### Pressure as a control of the density in Os (hcp)

Using CHGNet 0.3.0 in the chgnet package, we search for the pressure at which Os (hcp) has a density of 22.07 g/cm³, to within 0.03 g/cm³. Calculations are available only at 0, 2, 4 and 6 GPa.

The calculation at 0 GPa, the starting point, gives 22.00 g/cm³. It is known that pressure raises the density. As the result was too low, the search moved to 4 GPa and obtained 22.25 g/cm³. A straight line through the two most recent points meets the target near 1.1 GPa. The run at 2 GPa, the nearest possible setting, yields 22.13 g/cm³. The target of 22.07 g/cm³ lies between the results for 0 GPa and 2 GPa, which are neighbouring settings, but neither is within the tolerance. The closer one is 2 GPa, with 22.13 g/cm³. Linear interpolation between the two reaches the target at about 1.1 GPa.